The lattice thermal conductivity at 300 K of SiGe2 (I4_1/amd) depends on the biaxial strain in the (001) plane. Which biaxial strain in the (001) plane gives 48.72 W/(m K), within 0.10 W/(m K)? PBEsol calculations in GPAW 26.7.0 are used to find out. Runs are available only at 0, +1, +2 and +3 %.

The search starts at +1 %. The result is 48.46 W/(m K).

Too low. A second run at 0 % shows which way to go. It gives 49.20 W/(m K).

Result: no setting found. The target, 48.72 W/(m K), sits between the values for the neighbouring settings 0 % and +1 %. +1 % is nearest with 48.46 W/(m K). A linear estimate places 48.72 W/(m K) at about +0.6 %.